Finding the pressure that gives HfTiPb2S6 (Pmm2) a chosen minimum direct gap

For HfTiPb2S6 (Pmm2), a minimum direct gap of 0.99 eV is targeted, with a tolerance of 0.03 eV. The pressure is varied, and each setting is calculated with PBEsol in SIESTA 5.4.2. The crystal structures had been relaxed with PBE before these calculations. Each calculation must use one of the settings 0, 2, 4 and 6 GPa. Settings outside this list are not available.

The initial setting is 4 GPa. It gives 0.48 eV. The first value falls below the target. A second run at 0 GPa is needed to find the direction, and it gives 1.01 eV. The target was 0.99 eV, and this result lies within the tolerance. The search therefore ends. An interpolation between the runs places the exact value of 0.99 eV at about 0.15 GPa.